**Searching crystals that contain beryllium for a target mean nearest-neighbour distance**

The aim is to find, among 14 crystals that contain beryllium, one with a mean nearest-neighbour distance of 2.4773 Å, within a tolerance of 0.0300 Å. The calculations use SevenNet-0+D3(BJ) in SevenNet 0.13.0 and are done one candidate at a time.

The following table lists the known mean atomic mass of each candidate.

```
candidate,structure,mean atomic mass (u)
BeTe,zinc blende,68.31
NaBeSb,P6_3/mmc,51.25
ZnBe2Cd3Se6,P1,74.54
ZnBe3Te4,P-43m,75.35
BeBrCl,Ima2,41.46
ZnBe2Cd3S6,P1,51.08
Zn3BeTe4,R3m,89.44
ZnBeCdTe3,P3m1,94.93
BeBr2,Ibam,56.27
ZnBe3SeO3,Pm,27.42
ZnBeTe2,P-4m2,82.40
Be2HgSeS2,Imm2,60.28
Be2SiSnN4,Aem2,27.61
Be4CdSe5,I-4m2,54.33
```

We rely on a trend seen in earlier results for crystals that contain beryllium. Those with a higher mean atomic mass mostly have a larger mean nearest-neighbour distance. First we calculate Be4CdSe5, which gives 2.2673 Å. Too low. Moving to a higher mean atomic mass, the search takes BeTe, at 68.31 u, which returns 2.4198 Å. A straight line through the last two results puts the target at a mean atomic mass of about 73.58 u. Of the remaining candidates, ZnBe2Cd3Se6 comes nearest (74.54 u), and it gives 2.3580 Å. This did not go as the rule of thumb suggested: ZnBe2Cd3Se6 is further from the target. The mean atomic mass is only part of the picture, so we continue. Since the value falls short of the target, ZnBeTe2 was taken next because of its higher mean atomic mass of 82.40 u. The result is 2.4788 Å. This is the crystal we were looking for, and the search ends here.